For YSc2InN4 (P2/m), the aim is to find the biaxial strain in the (001) plane at which the mean nearest-neighbour distance comes to 2.307 Å within 0.002 Å. Calculations with MACE-MPA-0, carried out in MACE, settle the matter. At our disposal are runs at the settings 0, +0.75, +1.5 and +2.25 % and at no others, and it is within this set that the answer has to be found.

The search opens with a run at 0 %, which gives 2.293 Å. It is known that stretching a crystal usually moves its atoms apart. With the current value too low, this fixes the side on which the search must continue, and the run with +0.75 % returned 2.302 Å. A linear estimate from the last two results places the target at about +1.17 %, so the next run is made at +1.5 %, the closest setting available, and gives 2.310 Å. With +0.75 % and +1.5 % adjacent among the available settings and their results lying on opposite sides of 2.307 Å, no setting remains that could satisfy the tolerance. The nearest result, 2.310 Å, comes from +1.5 %. A linear estimate between the two suggests that the target would be met at about +1.22 %.